For CrFe3Co2O8 (R-3m), we search for the biaxial strain in the (0001) plane that gives a strain normal to the plane of 0.6 % within 0.1 %, using PBE in VASP. The data set contains runs at -1.5, -0.75, +0.75 and +1.5 % only.

A first run at +1.5 % returns −1.2 %.

The value so far is too low. Since a crystal that is stretched in a plane usually gets thinner across it, the search moves to −0.75 %, which gives 0.6 %. That matches the target of 0.6 % within the tolerance, and the search ends after two runs.